Out of 14 crystals that contain tantalum, we want the one with an effective electron mass of 0.691 mₑ, within 0.090 mₑ. Candidates are calculated in turn with PBEsol, using VASP.

We already have the band gap for all candidates from earlier calculations. Here they are.

```
candidate           band gap (eV)
YHf2TaO8 (I-4)               3.83
Ca2ScTaO6 (Fm-3m)            3.12
Y3Ta2Al3O14 (C2)             3.53
BaSrTaAlO6 (F-43m)           3.59
LuYTaNbO8 (P2)               3.54
Lu2TaNbO8 (P2)               3.53
Ta2NbN5 (Cmc2_1)             0.92
LaTaGe2O6 (C2/m)             1.90
TaAgS3 (R3c)                 0.54
Li16TaNbP8O (R3)             1.78
TaNb2AsO10 (P4mm)            0.93
Li4TaNb2BiO12 (R3)           1.95
Sr2LaTaO6 (Pmm2)             2.39
KTaO3 (Fd-3m)                3.38
```

Earlier results for crystals that contain tantalum show that those with a larger band gap mostly have a larger effective electron mass. We use this to choose the next candidate.

The first candidate is Ca2ScTaO6, and its effective electron mass comes out as 0.529 mₑ. Too low. We move to a larger band gap and take KTaO3, with 3.38 eV, which gives 0.654 mₑ. That is close enough to 0.691 mₑ. This crystal is the answer, and the search took two runs.